# Which crystal fits? A target maximum atomic spin moment among films that contain chromium

Which of 15 films that contain chromium has a maximum atomic spin moment of 1.57 μB, within 0.07 μB? We calculate the maximum atomic spin moment for one candidate at a time. Each run uses PBEsol in Quantum ESPRESSO 7.5. We start from known values. The table shows the mean nearest-neighbour distance of each candidate, taken from earlier calculations.

| candidate | crystal structure | film | mean nearest-neighbour distance (Å) |
|---|---|---|---|
| Cr3S4(001) | C2/m | 15.5 Å | 2.29 |
| CrAu3(111) | Cu3Au type | 9.3 Å | 2.82 |
| CrPdSb2(10-10) | P-3m1 | 10.6 Å | 2.69 |
| Cr2SbTe(11-20) | P-6m2 | 8.0 Å | 2.67 |
| NaCrSe2(11-20) | R-3m | 7.4 Å | 2.55 |
| ZnCrFeCo(110) | F-43m | 4.1 Å | 2.35 |
| Cr2SO3(100) | – | 9 Å, S at the surface | 1.89 |
| TiCrO4(100) | Cmmm | 9.6 Å | 1.85 |
| CrAl2FeGe2(001) | P-4m2 | 5.7 Å | 2.56 |
| TiCrSb2(11-20) | P-3m1 | 8.1 Å | 2.68 |
| CrSn2(0001) | P6_422 | 5.0 Å | 2.82 |
| TaCrO4(110) | I4_1md | 9.3 Å | 1.90 |
| CrPtTe2(11-20) | P-3m1 | 6.2 Å | 2.67 |
| CrO2(100) | P4_2/mnm | 4.4 Å | 1.78 |
| CrTe(10-10) | – | 10 Å, Te at the surface | 2.77 |

Among films that contain chromium, a larger mean nearest-neighbour distance mostly goes with a larger maximum atomic spin moment. This is known from earlier results. It guides the choice of candidates. CrAu3(111) is calculated first. Its maximum atomic spin moment is 3.76 μB. This is too high. So we pick a crystal with a smaller mean nearest-neighbour distance: CrO2(100), with 1.78 Å. It gives 1.62 μB. The tolerance is met. We have found the crystal we were looking for.